Goal: find the biaxial strain in the (0001) plane that gives Al2GaInO6 (R3) a maximum zone-centre phonon frequency without LO shift of 656 cm⁻¹, to within 2 cm⁻¹. Each run is a PBE calculation in the unnamed code. Calculations exist for 0, +1, +2 and +3 % and for no other settings.

First run: 0 %, giving 671 cm⁻¹. The first run used an end setting and gave a value that was too high. Only settings on one side remain. The next is +2 %, which gives 643 cm⁻¹.

A straight line through the last two runs reaches the target near +1.1 %. The closest available setting is +1 %, which gives 656 cm⁻¹. This lies within the tolerance of the target. The search took three runs.